### A target ionisation energy among single layers

Among 10 single layers, the aim is to find a crystal with an ionisation energy of 6.294 eV, within 0.100 eV. Each candidate is calculated in turn, using revPBE in Quantum ESPRESSO 7.5. Before these calculations, the crystal structures had been relaxed with a different method, PBEsol. Earlier calculations already provide the band gap for every candidate, and these values are collected in the following table.

\begin{tabular}{lr}
\hline
candidate & band gap (eV) \\
\hline
LuCl3 & 5.56 \\
CrBrO & 0.58 \\
HfS2 & 1.32 \\
Hf3Se2S4 & 1.03 \\
GaCl3 & 4.13 \\
ScCl3 & 4.00 \\
Cr2BrClO2 & 0.67 \\
HfSe2 & 0.59 \\
ZrHf2Ti2S10 & 0.65 \\
Hf3Se5S & 0.69 \\
\hline
\end{tabular}

Since, among single layers, the ionisation energy has mostly been higher where the band gap is larger, the workflow takes this into account when choosing the next candidate.

Beginning with Hf3Se5S, the workflow obtains an ionisation energy of 5.501 eV. With the last result too low, HfS2 is chosen next for its larger band gap of 1.32 eV. Its calculation gives 6.277 eV. The result matches the target of 6.294 eV within the tolerance, so the search stops with this crystal.